Target: a transverse speed of sound of 1.278 km/s, within 0.100 km/s, among 10 crystals of space group P-6m2. Candidates are computed one by one using PET-OMat-S in UPET. From earlier calculations, the candidates have the following volumes per atom:

```
candidate,volume per atom (Å³)
Ni4HgGe,13.11
LiGd2ZnIn2,23.92
Co3Cu,11.07
Fe7Ru,10.79
Co2NiIr,12.09
Ta4VN5,10.53
TaW2C3,10.88
TaNbVN3,10.28
Al2NiAgSn2,19.81
Cu2TeSe,18.97
```

Among crystals of space group P-6m2, a larger volume per atom has mostly gone with a lower transverse speed of sound in earlier results. The choice follows this.

1. We start with Fe7Ru, which gives 3.575 km/s.
2. Since the value is too high, we pick Al2NiAgSn2 with its larger volume per atom (19.81 Å³) and obtain 1.214 km/s.

This lies close enough to the target of 1.278 km/s, which makes this crystal the answer.